## A search of crystals that contain sulfur for a specified minimum direct gap

Among 10 crystals that contain sulfur, one is sought whose minimum direct gap equals 1.47 eV within 0.06 eV. The candidates are calculated one after the other with r2SCAN in VASP 6.6.1. The geometries used here come from a relaxation carried out beforehand with PBE.

Already known for all candidates is the mean atomic mass, listed in the table below.

| candidate | structure | mean atomic mass (u) |
|---|---|---|
| Mg5SeS4 | R3m | 32.9 |
| Zn3TeSeS | P3m1 | 72.5 |
| Pb2TeS | R-3m | 143.5 |
| Cd5HgSe4S2 | P3m1 | 95.2 |
| Pb2TeS | Pm | 143.5 |
| TiSnS4 | Imma | 49.1 |
| Al2CS | R3m | 24.5 |
| BaTiSO2 | Pm | 49.9 |
| AlGaS3 | R32 | 38.6 |
| Cd4Pb2TeS5 | P3m1 | 96.0 |

Among crystals that contain sulfur, the minimum direct gap has in earlier results mostly fallen as the mean atomic mass rises, and the search is guided accordingly. For Mg5SeS4, the first candidate, the calculation gives 3.29 eV. To lower the result, the search moves to a higher mean atomic mass: Cd4Pb2TeS5, with 96.0 u, gives 1.45 eV. The result matches the target of 1.47 eV within the tolerance, so this crystal is the one looked for, found after two runs.